Finding the thickness of a film with (001) faces that gives ZrNi (Cmcm) a chosen density of states near the Fermi level

Our target is a density of states near the Fermi level of 0.83 states/eV per atom for ZrNi (Cmcm), with a tolerance of 0.01 states/eV per atom. The setting we vary is the thickness of a film with (001) faces, and each run uses revPBE in SIESTA. All structures were first relaxed with PBE and then used as they were. Calculations are available only at the following settings: 6.1, 8.1, 10.2 and 12.2 Å.

The first run, at 8.1 Å, gives 0.94 states/eV per atom. This is above the target, and one run does not show which way to go, so a second run is made at 12.2 Å. It gives 0.83 states/eV per atom. With that, the target is reached within the tolerance and the workflow stops.